Using GPAW 26.7.0 with PBE, we search for the pressure that brings the mean nearest-neighbour distance of TiRu (CsCl type) to 2.6445 Å within 0.0010 Å. The accessible settings are restricted to 0, 2, 4 and 6 GPa.

The run at 0 GPa returns 2.6681 Å.

The current value is too high, and pressure usually brings the atoms closer together. The search therefore moves to 4 GPa, with 2.6521 Å.

The last two results, joined by a straight line, meet the target near 5.9 GPa. At 6 GPa, the closest available setting, the value is 2.6446 Å.

This satisfies the tolerance, and the search is complete after three runs.